We run VASP with PBE+D3(BJ) at several values of the biaxial strain in the (0001) plane until the density of InSe (P-6m2) lies within 0.010 g/cm³ of 5.561 g/cm³. The setup permits runs at -2, -1, 0, +1 and +2 %. No intermediate or further settings enter the calculation.

The first run, at 0 %, gives 5.488 g/cm³. The current value is too low. Since stretching a crystal usually lowers its density, the search moves to -1 %, which gives 5.556 g/cm³. The value falls within the tolerance. We stop the search.